**The thickness of a film with (010) faces required for a chosen mean nearest-neighbour distance in FeP2 (Pnnm)**

Find the thickness of a film with (010) faces for which the mean nearest-neighbour distance of FeP2 (Pnnm) is 2.2198 Å, to within 0.0008 Å. The mean nearest-neighbour distance comes from PET-OMat-S calculations in UPET. The available settings are 8.4, 11.2, 14 and 16.8 Å. There are no runs at any other setting.

Starting point: 16.8 Å, which gives 2.2271 Å. Too high at an extreme setting means the search can only move one way. The next run uses 11.2 Å and returns 2.2201 Å. This lies within the tolerance of the target, and the search is done.